## Adjusting strain along [11-20] under uniaxial stress to reach a target volume per atom for GaCuO2 (R-3m)

At which strain along [11-20] under uniaxial stress does the volume per atom of GaCuO2 (R-3m) reach 11.028 Å³, within 0.007 Å³? I answer this with PBEsol calculations in VASP 6.6.1. The available settings are -0.75, 0, +0.75 and +1.5 %. I cannot run the calculation at any other value.

The run at 0 % comes first and gives 10.941 Å³. The value so far is too low. Since stretching a crystal usually gives it more volume, I moved to +1.5 %, which gave 11.032 Å³. The search is complete after two runs, as the result falls within the tolerance.